# Selection of crystals that contain boron by minimum direct gap

Among 8 crystals that contain boron, one with a minimum direct gap of 3.2 eV, within 0.1 eV, was sought. Each candidate was calculated in turn with optB88-vdW in VASP 6.6.1.

The formation energy of each candidate was known from earlier calculations and is listed below.

```
candidate  structure  formation energy (eV/atom)
AlBN2          P-6m2                      -0.638
AlBAsN          Amm2                      -0.625
GaBP2          P-4m2                      -0.216
B4PN3          P-43m                      -0.668
InBAsN          Amm2                      -0.110
InBN2          P-4m2                      -0.089
AlBN2          P-4m2                      -1.190
GaBAsN          Amm2                      -0.287
```

Earlier results for crystals that contain boron showed that those with a higher formation energy mostly had a smaller minimum direct gap. This guided the choice of candidates.

1. The search began with GaBP2, whose minimum direct gap came out as 0.9 eV.
2. This was too low, so a crystal with a lower formation energy came next: AlBN2 (P-4m2), with a formation energy of -1.190 eV/atom. It gave 3.2 eV.

This crystal met the target of 3.2 eV and was therefore the one sought.